The pressure is sought at which the band gap of HfO2 (fluorite) reaches 5.43 eV, within 0.01 eV. This is answered by calculations with G0W0@PBEsol in VASP. A separate method, r2SCAN, was used earlier to relax the structures. The runs are limited to 0, 3, 6 and 9 GPa.

The search is started at 0 GPa. The result is 5.35 eV. Too low a value was returned by the first run. That run had been made at an extreme setting. For this reason the remaining candidates all lie on one side, and 3 GPa is taken next. The result is 5.38 eV. The target is placed at about 8.0 GPa by a straight line through the last two runs. The run at 9 GPa, the nearest setting, gives 5.44 eV. The tolerance is met, so no further runs are needed.